Dependence of the strain normal to the plane of SiC (R3m) on biaxial strain in the (0001) plane

The aim was to find the biaxial strain in the (0001) plane at which the strain normal to the plane of SiC (R3m) reached -0.22 %, within 0.02 %. This was determined by calculations with PBEsol in VASP. Runs were possible only at the following settings: -1, -0.5, +0.5 and +1 %.

Starting at +0.5 %, the calculation gave a value of -0.10 %. The current value was too high, and because a crystal that is stretched in a plane usually gets thinner across it, the search turned to the side this implied. At +1 % the result was -0.21 %. The search was completed at +1 %, where the value of -0.21 % met the target.